The aim is to find, among 10 crystals that contain magnesium, one with a band gap of 2.154 eV (tolerance 0.100 eV). Each candidate is calculated in turn with revPBE+D3 in GPAW. Relaxation of the structures was done earlier with PBE.

Each candidate with its known mean atomic mass:

| candidate | mean atomic mass (u) |
|---|---|
| MgCdS2 (P3m1) | 50 |
| MgHg3SeS3 (Pm) | 100 |
| Mg3ZnO4 (Pm-3m) | 25 |
| Mg3ZnO4 (Cmmm) | 25 |
| MgIn2Sn (Cmmm) | 93 |
| MgZn2O3 (P3m1) | 34 |
| Mg3ZnO4 (C2/m) | 25 |
| Mg3ZnO4 (P4/mmm) | 25 |
| MgZnSe2 (P3m1) | 62 |
| Mg3Sn (Cmmm) | 48 |

Following earlier results for crystals that contain magnesium, in which a higher mean atomic mass mostly came with a smaller band gap, the choice is made accordingly.

The first candidate is MgCdS2, with a band gap of 2.001 eV.

Too low. Next is Mg3Sn, with the lower mean atomic mass of 48 u, giving 0.000 eV.

The result for Mg3Sn went against the expected trend, so factors besides the mean atomic mass matter. The search goes on. Since the value is too low, we pick Mg3ZnO4 (Pm-3m) with its lower mean atomic mass (25 u) and obtain 2.212 eV.

The target, 2.154 eV, is met within tolerance, so the search ends with this crystal after three runs.